Finding a chosen shear modulus in one of the crystals of space group I4mm

Candidates: 14 crystals of space group I4mm. Wanted: a shear modulus of 26.36 GPa, tolerance 6.00 GPa. The shear modulus is computed candidate by candidate with PET-OMat-S in UPET.

The mean nearest-neighbour distance of each candidate is known from earlier calculations. The table below lists them.

| candidate | mean nearest-neighbour distance (Å) |
|---|---|
| CoNiPt | 2.523 |
| TiNb2CN2 | 2.156 |
| NiIrRu | 2.615 |
| Ni4Pd3SiGe4 | 2.434 |
| CeNi2SiGe | 2.487 |
| SrPtSi3 | 2.606 |
| NaPtGe3 | 2.656 |
| HfTi2C2N | 2.131 |
| GaFeMo | 2.523 |
| Sc2Hf2CuAg3 | 2.885 |
| InSnBi | 3.348 |
| Fe4CoNi5Ru2 | 2.526 |
| SrGaNi2Si | 2.502 |
| Li4Fe4SbAsP2 | 2.413 |

Among crystals of space group I4mm, a larger mean nearest-neighbour distance mostly goes with a lower shear modulus. This is known from earlier results. The search uses it to pick candidates.

First: CoNiPt. Result: 97.08 GPa. The result is above the target. Sc2Hf2CuAg3 has a larger mean nearest-neighbour distance (2.885 Å) and is tried next. It gives 23.55 GPa. This crystal fits. The search is complete after two runs.